Among 11 crystals that contain phosphorus, I looked for one with a lattice thermal conductivity at 300 K of 27.0 W/(m K) (within 1.0 W/(m K)), calculating candidates one by one with PET-OMAD-S in UPET 0.3.1.

Earlier calculations provide the Debye temperature for every candidate, as shown in the following table.

```
candidate             elastic Debye temperature (K)
AlGa2AsP2 (I-4m2)                            390.21
In4SbP3 (P-43m)                              256.62
AlGa3P4 (P3m1)                               416.64
Al2InAsP2 (Cm)                               359.45
In2SbP (P-4m2)                               223.92
Al3As2P (I-4m2)                              398.57
In2BP3 (I-4m2)                               348.68
Ga3In2As2P3 (R3m)                            305.41
LiZnP (half-Heusler)                         502.40
AlIn2SbP2 (I-4m2)                            243.75
In6Sb2AsP3 (P3m1)                            224.58
```

Among crystals that contain phosphorus, a higher Debye temperature has generally gone together with a higher lattice thermal conductivity at 300 K in earlier results. The selection here is guided accordingly.

The calculation for In2SbP, the first candidate, gives 11.7 W/(m K).

That is too low, so the next candidate should have a higher Debye temperature: Ga3In2As2P3, at 305.41 K. It gave 15.4 W/(m K).

Since the result is below the target, I chose a crystal with a higher Debye temperature, namely AlGa2AsP2 (390.21 K), which gave 24.9 W/(m K).

Draw a straight line through the last two points. It reaches the target at a Debye temperature of roughly 408.96 K. AlGa3P4, at 416.64 K, is the closest match left. It gives 48.8 W/(m K).

A linear estimate from the last two results points to a Debye temperature near 392.53 K. The closest remaining candidate is Al3As2P, at 398.57 K, which gives 41.0 W/(m K).

After five runs, the search has not found a suitable crystal. The results and the guiding rule place the wanted Debye temperature between 390.21 K and 398.57 K, yet no candidate left to try lies in that interval. The nearest value came from AlGa2AsP2, with 24.9 W/(m K).